The task is to identify which of 13 crystals of three elements has a minimum direct gap of 4.1 eV, within 0.1 eV. The minimum direct gap is calculated with PBEsol in SIESTA 5.4.2, one candidate at a time. The calculations were performed on structures that had been relaxed with HSE06 beforehand. The candidates are listed below together with their mean atomic mass, which is known beforehand.

```
candidate  structure  mean atomic mass (u)
RhSbS          P2_13                  85.6
AlWO4           C2/m                  45.8
Ga2B3N5           Cm                  24.2
LiTaO3           R3c                  47.2
Si2N2O        Cmc2_1                  20.0
SrSnO3          Pnma                  50.9
LiNbO3           R3c                  29.6
Li3BiO4        I-43m                  36.7
Li3NbO4        I-43m                  22.2
Ca2GeO4       I4/mmm                  31.0
Sr2MgSb2      Cmc2_1                  88.6
InCuO2          R-3m                  52.6
Hf3Si3N8          C2                  52.3
```

Earlier results for crystals of three elements show that those with a higher mean atomic mass mostly have a smaller minimum direct gap. This guides the choice of candidates.

The first candidate is Li3BiO4, with a calculated minimum direct gap of 1.3 eV. The value is below the target. A lower mean atomic mass is therefore sought, and Li3NbO4 (22.2 u) is calculated next, giving 4.1 eV. This result matches the target within the tolerance, so the crystal is the one being looked for. The search required two runs.